Among 16 crystals that contain bismuth, one with a density of 5.80 g/cm³, within 0.20 g/cm³, was sought. The density was calculated for one candidate at a time with the unnamed code at the PBE level.

The table below gives the previously known mean atomic mass of each candidate.

```
candidate    structure  mean atomic mass (u)
Cs2NaBiF6        Fm-3m                 61.18
In4Bi3P          I-42m                139.65
Bi3O         ReO3 type                160.73
SnBi4Te         P4/nmm                180.37
BiSb2O2         P6/mmm                 96.90
Bi6O               R-3                181.41
BiP2          fluorite                 90.31
Bi2Te3             R3m                160.15
BiSb2Se         P6/mmm                132.87
BiTe5           P4/mmm                141.16
Bi4O             Im-3m                170.38
GaBiSe3            R3m                103.12
BiTe          P6_3/mmc                168.29
BiBr2           I4/mmm                122.93
Si3Bi2TeSe2     I4/mmm                 98.47
CdBi3O           Pm-3m                151.07
```

The selection is guided by earlier results for crystals that contain bismuth, in which a higher mean atomic mass mostly went with a higher density.

The calculations began with CdBi3O, whose density came out as 9.90 g/cm³. Since the last result was too high, a candidate with a lower mean atomic mass was taken. For Cs2NaBiF6 (61.18 u), 4.97 g/cm³ was obtained. Drawing a straight line through the previous two results pointed to a mean atomic mass of about 76.31 u. Among those left, BiP2 (90.31 u) was closest. Its result was 5.92 g/cm³. This crystal is therefore the one that was sought, and the search is ended.